A survey of sheets that contain cadmium for a chosen ionisation energy

Out of 9 sheets that contain cadmium, we look for a crystal whose ionisation energy comes to 6.3 eV, allowing 0.1 eV. Its ionisation energy is computed candidate by candidate with LDA in GPAW 26.7.0. It should be kept in mind that the geometries come from a prior relaxation with PBE+D3(BJ). The table below lists, for each candidate, the band gap obtained in earlier calculations.

```
candidate                         form  band gap (eV)
ZnCd2Cl6                  single layer            3.9
MgCdCl4                   single layer            4.1
CdPbI4                        2 layers            2.2
TiCdCl6                       2 layers            1.9
CdCl2          turned 180°, Cl over Cd            3.5
CdPb3O4                       2 layers            1.3
CdI2       parallel, I over a deeper I            2.3
ZnCdCl4                       3 layers            3.6
CdHgCl4                   single layer            2.7
```

In earlier results for sheets that contain cadmium, a larger band gap has mostly been accompanied by a higher ionisation energy. We use this trend to decide which of the candidates to examine. The search begins with CdPb3O4, which yields 4.3 eV. The result falls short of the target. We therefore choose CdHgCl4, with its larger band gap of 2.7 eV, and the calculation gives 7.8 eV. The linear estimate based on the two most recent results is a band gap of about 2.1 eV. CdPbI4 comes closest among the remaining crystals, at 2.2 eV, and gives 6.1 eV. From the last two points, a straight line reaches the target at a band gap of about 2.3 eV. We therefore calculate CdI2, whose band gap of 2.3 eV is closest, and obtain 6.3 eV. This is within the tolerance around the target of 6.3 eV, so the crystal sought has been found.